The task was to set the strain along [001] under uniaxial stress so that SnO2 (rutile) had a uniaxial stress of 8.353 GPa, within 0.900 GPa. Calculations with PBEsol in VASP answered it. We could run the calculations at -3, -1.5, +1.5 and +3 % and at no other settings.

The search began at +1.5 %, which gave 4.275 GPa. So far the result was too low. It is known that more stretching needs more tensile stress. That pointed to +3 % as the next setting. The run gave 8.156 GPa. This lay within the tolerance of the target, so we stopped.